### Exercise: a search through crystals of four elements for a chosen maximum zone-centre phonon frequency without LO shift

In this exercise, we search 12 crystals of four elements for one with a maximum zone-centre phonon frequency without LO shift of 441.1 cm⁻¹, to within 20.0 cm⁻¹. Each candidate is calculated separately with PBEsol in Quantum ESPRESSO 7.5. For each candidate, the volume per atom is known from earlier calculations, as shown in the table.

```json
[
  {"candidate": "MgZn2SeS2", "structure": "I-4m2", "volume per atom (Å³)": 21.29},
  {"candidate": "SrCaNF", "structure": "R3m", "volume per atom (Å³)": 16.74},
  {"candidate": "CdSnPbCl6", "structure": "P312", "volume per atom (Å³)": 27.81},
  {"candidate": "Li2ZnCdP2", "structure": "R3m", "volume per atom (Å³)": 16.76},
  {"candidate": "Li2AuAsS4", "structure": "P-42m", "volume per atom (Å³)": 20.41},
  {"candidate": "Y2ScGaN4", "structure": "R-3m", "volume per atom (Å³)": 12.26},
  {"candidate": "SrTiGaIr", "structure": "F-43m", "volume per atom (Å³)": 17.52},
  {"candidate": "Zr3HfCN3", "structure": "Pm-3m", "volume per atom (Å³)": 11.91},
  {"candidate": "ZrTiPb2O6", "structure": "Amm2", "volume per atom (Å³)": 13.47},
  {"candidate": "Li2MgGeO4", "structure": "C2/m", "volume per atom (Å³)": 8.81},
  {"candidate": "Hg6Te3Se2S", "structure": "P3m1", "volume per atom (Å³)": 31.17},
  {"candidate": "Ca2MgSbN", "structure": "P4/mmm", "volume per atom (Å³)": 20.20}
]
```

Earlier results for crystals of four elements show that those with a larger volume per atom mostly have a lower maximum zone-centre phonon frequency without LO shift. We use this to guide the choice. Our first run is for Li2AuAsS4, which gives 380.8 cm⁻¹. That is too low, so the next candidate should have a smaller volume per atom: SrTiGaIr, with 17.52 Å³. It gives 215.3 cm⁻¹. The result for SrTiGaIr moved away from the target, against the rule of thumb. So the volume per atom is not all that counts. We continue the search. Since we are below the target, we move to a smaller volume per atom and try Li2MgGeO4, with a volume per atom of 8.81 Å³. This gives 611.9 cm⁻¹. Fitting a straight line through the last two results, the target lies near a volume per atom of 12.56 Å³. So we try Y2ScGaN4, with a volume per atom of 12.26 Å³, and obtain 602.8 cm⁻¹. Since we are above the target, we move to a larger volume per atom and try Li2ZnCdP2, with a volume per atom of 16.76 Å³. This gives 392.4 cm⁻¹. A straight line through the last two results puts the target at a volume per atom of about 15.72 Å³. Of the remaining candidates, SrCaNF (16.74 Å³) comes nearest, and it gives 453.0 cm⁻¹. We are within the tolerance now, so the search stops here with this crystal after six runs.